**Worked example: searching crystals that contain selenium for a target maximum instantaneous d-shell moment**

The task: among 13 crystals that contain selenium, find one with a maximum instantaneous d-shell moment of 1.713 μB, give or take 0.020 μB. Each candidate is calculated separately with PBEsol+DMFT, using w2dynamics 1.1.5 on the bands of Quantum ESPRESSO 7.5. All crystal structures were first relaxed with r2SCAN+D3(BJ), and the calculations were then done on those structures. The DMFT results are for the paramagnetic state at 600 K.

We start from the maximum lasting d-shell moment of the candidates, which earlier calculations provide:

| candidate | structure | max. lasting moment of a d shell (μB) |
|---|---|---|
| TiWSe2S2 | P3m1 | 0.1 |
| VSn3Se8 | P-3m1 | 1.4 |
| V3SnSe8 | P-3m1 | 0.9 |
| Nb3ReSe8 | Cm | 0.3 |
| WMo3Se6S2 | Cm | 0.0 |
| VSnSe4 | P2/m | 1.0 |
| TiSe2 | R3m | 0.1 |
| V2Se | P4/nmm | 0.3 |
| NbVSe4 | R3m | 0.7 |
| WMoSe2S2 | P3m1 | 0.0 |
| PdTeSe | P3m1 | 0.0 |
| ZrHfV2Se8 | C2/m | 1.1 |
| TiSe2 | Pa-3 | 0.2 |

Among crystals that contain selenium, a larger maximum lasting d-shell moment has mostly gone with a larger maximum instantaneous d-shell moment in earlier results, which tells us where to look. As a first try we take PdTeSe. The calculated maximum instantaneous d-shell moment is 0.867 μB. This is too low, so a crystal with a larger maximum lasting d-shell moment is chosen next: ZrHfV2Se8, with a maximum lasting d-shell moment of 1.1 μB. It gives 2.031 μB. A linear estimate from the last two results suggests a maximum lasting d-shell moment of roughly 0.8 μB. We take V3SnSe8, whose maximum lasting d-shell moment of 0.9 μB is nearest, and get 2.003 μB. Since the result exceeds the target, the next candidate has a smaller maximum lasting d-shell moment. This is Nb3ReSe8 (0.3 μB), which gives 1.712 μB. The result is close enough, so the search can stop here with this crystal.